The task was to find a crystal with an elastic constant C33 of 100.1 GPa, within 9.0 GPa, among 15 crystals that contain aluminium. Calculations used PET-OMAD-S in UPET 0.3.1, one crystal after another. We started from earlier results. The table gives the formation energy for each candidate.

| candidate | structure | formation energy (eV/atom) |
|---|---|---|
| LaAlSi | I4_1md | -0.5743 |
| AlIn5As3P3 | P3m1 | -0.2295 |
| AlInBi2 | R-3m | 0.1093 |
| Al2In2Sb3P | P3m1 | -0.1196 |
| Ta3Al2W3 | R32 | -0.0983 |
| AlCuAg | R3m | -0.0479 |
| Al2In6AsP7 | P3m1 | -0.2664 |
| Al3Cu | I4/mmm | -0.0266 |
| Al2InN3 | I-4m2 | -0.9402 |
| AlGa2In2As5 | R3m | -0.2631 |
| AlGaIn2P4 | P3m1 | -0.3122 |
| ScAlInN3 | P-3m1 | -1.0184 |
| Al6PN5 | P31m | -1.2228 |
| AlGa3InP5 | R3m | -0.3743 |
| V2AlC | R-3m | -0.5331 |

We relied on a trend seen in crystals that contain aluminium. Where the formation energy was higher, the elastic constant C33 was mostly lower. The next candidate was picked on that basis. The first candidate was AlGaIn2P4. Its elastic constant C33 came out as 146.8 GPa. That was too high. So a crystal with a higher formation energy came next: Al2In2Sb3P, with -0.1196 eV/atom. It gave 105.8 GPa. That result lay within the tolerance. This was the crystal looked for, found after two runs.